The aim is to find the shear strain between [1-100] and [0001] at which TiMo3CN3 (P3m1) has a mean nearest-neighbour distance of 2.156 Å, within 0.001 Å. Method: r2SCAN in VASP. The search is limited to 0, +1.12, +2.25 and +3.38 %, as runs at other settings are not possible.

The search starts at +1.12 %, with a result of 2.150 Å. The result is too low, and a single run cannot tell which way to move. At +2.25 % it is 2.144 Å. The last two results, joined by a straight line, hit the target at about 0.0 %. A run at 0 %, the nearest setting, gives 2.155 Å. This is within the tolerance of the target, so the search ends.

All runs described above are collected here in the order of execution.

| strain (%) | mean nearest-neighbour distance (Å) |
|---|---|
| 1.12 | 2.150 |
| 2.25 | 2.144 |
| 0 | 2.155 |